Calculations with PBEsol in the unnamed code serve to find the biaxial strain in the (001) plane that brings the density of CoPt7 (Fm-3m) to 20.10 g/cm³, to within 0.03 g/cm³. Calculations are available only at -2, -1, 0, +1 and +2 %, so the answer must be chosen from these settings.

The first run, at 0 %, gives 20.25 g/cm³.
Because stretching a crystal usually lowers its density, a value that is too high calls for a move to +2 %. That setting gives 19.95 g/cm³.
A straight line through the last two runs reaches the target near +1.0 %. The nearest available setting, +1 %, gives 20.09 g/cm³.
This agrees with the target of 20.10 g/cm³ within the tolerance, so the search ends after three runs.